This problem asks for the biaxial strain in the (0001) plane that brings the density of BN (P6_3/mmc) to 2.328 g/cm³, within 0.008 g/cm³. Each run is an LDA calculation in CP2K. Calculations can be carried out only at the following settings: -1.5, -0.75, 0, +0.75 and +1.5 %.

Starting at 0 %, the calculation gives 2.346 g/cm³.

The result so far is too high, and since stretching a crystal usually lowers its density, the setting +1.5 % is the appropriate next step. It gives 2.272 g/cm³.

The target lies between the results at 0 % and +1.5 %, so the next run is made at +0.75 %, which lies between them. It gives 2.308 g/cm³.

Neither 0 % nor +0.75 % gives a result within the tolerance, although the target of 2.328 g/cm³ lies between them and they are neighbours among the available settings. The nearer one is 0 %, with 2.346 g/cm³. By linear interpolation, the target would be reached at about +0.36 %.